Biaxial strain in the (001) plane required for a given volume per atom in Nb3Ir (Pm-3n)

Target: volume per atom of Nb3Ir (Pm-3n) equal to 17.37 Å³, within 0.06 Å³. The biaxial strain in the (001) plane needed is found from r2SCAN calculations in VASP. Only the settings -2.4, -1.2, 0, +1.2 and +2.4 % are available for calculation.

Starting at +2.4 %, a value of 17.64 Å³ is found. Result so far: too high. It is known that stretching a crystal usually gives it more volume. Accordingly, 0 % was run next and gave 17.04 Å³. A straight line through the last two runs reaches the target at about +1.3 %. The nearest available setting, +1.2 %, gives 17.34 Å³. The value is within the tolerance, and the search was stopped here, after three runs.